**Finding a given electron affinity among films that contain selenium**

The target is an electron affinity of 4.443 eV, within 0.040 eV. The candidates are 9 films that contain selenium. They are calculated one after the other with LDA in CP2K 2026.2. The geometries used here were relaxed with PBE first. Below are the candidates with their band gap, taken from earlier calculations.

```
candidate,crystal structure,film,band gap (eV)
Cs2Rb2Se3S3(010),Cm,11.9 Å,0.9
Cd3SeS2(11-20),P3m1,6.4 Å,1.5
GaCuSeS(010),Cc,3.9 Å,1.9
Sn2TeSe(11-20),R-3m,8.8 Å,0.7
K2CdSiSe4(100),I-4,11.3 Å,1.5
MgZnSeS(11-20),P3m1,6.0 Å,2.5
Y2SeO2(11-20),P-3m1,7.7 Å,1.9
Sc2GeTe3Se(100),Imm2,8.7 Å,0.5
Ti3Se4(0001),P6_3/m,5.3 Å,0.2
```

Earlier work on films that contain selenium links band gap to electron affinity. A larger band gap mostly comes with a smaller electron affinity. The choice of candidates follows this.

The first candidate is MgZnSeS(11-20). Its electron affinity comes out at 3.698 eV.

The value falls short. A smaller band gap should help, so Cd3SeS2(11-20) (1.5 eV) is next. It gives 4.434 eV.

The result matches the target within the tolerance. The search ends with this crystal after two runs.